# Matching a wanted volume per atom within crystals that contain silver

This search looks for a crystal with a volume per atom of 25.21 Å³, within 0.60 Å³, among 16 crystals that contain silver. Each candidate in turn gets a SevenNet-0 calculation in SevenNet 0.13.0.

The following table gives the mean atomic mass of the candidates, known before the search.

| candidate | structure | mean atomic mass (u) |
|---|---|---|
| AgHgO | P4/mmm | 108.2 |
| Ag2BrCl | P4/mmm | 82.8 |
| ScAgO2 | R-3m | 46.2 |
| KVAg2F6 | Fm-3m | 42.0 |
| KAgF3 | cubic perovskite | 40.8 |
| AgSn3 | Cu3Au type | 116.0 |
| DyAgO2 | I4_1/amd | 75.6 |
| In2Ag2Se3S | C2 | 89.3 |
| CuAg2Sn | P2_1/m | 99.5 |
| Ag4BrCl3 | Pm-3m | 77.2 |
| Ba2AgAuBi2 | P-6m2 | 166.2 |
| NaLi2AgS2 | P-4m2 | 34.8 |
| LiTaNbAgO6 | R3 | 48.5 |
| GdAgSeO | I4_1md | 90.0 |
| TiAl2Ag | I-4m2 | 52.4 |
| ZnAg2SnS4 | I-4 | 66.0 |

The search draws on earlier results for crystals that contain silver, which show that a higher mean atomic mass mostly comes with a larger volume per atom.

We start with Ba2AgAuBi2, which gives 34.21 Å³. This is too high, so the next candidate has a lower mean atomic mass: AgHgO, at 108.2 u. It gives 18.33 Å³. This is too low, so the next candidate has a higher mean atomic mass: AgSn3, at 116.0 u. It gives 25.32 Å³. This crystal matches the target of 25.21 Å³, so no further candidate is needed.